Using PBEsol in GPAW 26.7.0, we look for the strain along [010] under uniaxial stress that brings the uniaxial stress of Sc2GeTe3Se (Imm2) to -1.2 GPa, allowing a tolerance of 0.2 GPa. Calculations are available only at the following settings: -1.6, -0.8, +0.8 and +1.6 %.

The first run, at +0.8 %, gives 1.0 GPa. The current value is too high, and the physics offers a clear guide here: more stretching needs more tensile stress. Following this, the search turns to -1.6 %, where the value is -2.4 GPa.

Fitting a straight line to the last two results gives an estimate of about -0.75 %. The nearest available choice is -0.8 %, where the calculation returns -1.2 GPa. With the result now inside the tolerance, the search ends. It required three runs in all.